Tersoff calculations in LAMMPS 22 Jul 2025 are used to find at which strain along [001] under uniaxial stress the mean nearest-neighbour distance of Si2Ge (Cm) equals 2.3762 Å, within 0.0005 Å. Calculations can be carried out only at the following settings: -0.75, 0, +0.75 and +1.5 %.

Starting at +0.75 %, the result is 2.3737 Å. Physically, stretching a crystal usually moves its atoms apart. The value so far being too low, the next run uses +1.5 % and produces 2.3764 Å. The search is complete, since this value is within the tolerance.